### Finding the biaxial strain in the (001) plane at which Nb2NiSnO8 (C2/m) reaches a given strain normal to the plane

At which biaxial strain in the (001) plane does the strain normal to the plane of Nb2NiSnO8 (C2/m) reach -0.3 %, within 0.1 %? PET-OMat-S calculations in UPET answer this. Calculations are available only at the following settings: -1, -0.5, +0.5 and +1 %.

The search begins at -0.5 %, with a result of 0.3 %. Because a crystal that is stretched in a plane usually gets thinner across it and the value so far is too high, +1 % is the setting to try next. It gives -0.7 %. A linear estimate from the last two runs points to about +0.40 %. The closest setting available is +0.5 %, which gives -0.3 %. The result meets the target of -0.3 % within the tolerance, so no further run is needed. The search took three runs.